Using r2SCAN in VASP 6.6.1, I look for the thickness of a film with (001) faces at which the band gap of AgCl (rock salt) equals 1.89 eV, within 0.02 eV. I took crystal structures that had already been relaxed with PBE. I can only run the calculations at 5.6, 8.4, 11.2 and 14 Å, so the answer must be picked from these settings.

The first calculation is at 11.2 Å. It gives 1.63 eV. The result falls short of the target, and a single run gives no direction. I therefore try 5.6 Å, which yields 1.88 eV. Close enough: the search finishes here, after two runs in total.